Finding the pressure at which Si2GeO6 (C222) reaches a set density

Goal: the pressure at which the density of Si2GeO6 (C222) reaches 2.89 g/cm³, within 0.01 g/cm³. Calculations use rigid-ion Morse in LAMMPS. The available settings are 0, 2.5, 5, 7.5 and 10 GPa. No others can be run.

At 0 GPa, the first calculation gives 2.79 g/cm³.

The value so far is too low. It is known that pressure raises the density. So the next setting is 5 GPa. It gives 2.89 g/cm³. This lies within the tolerance. The search ends.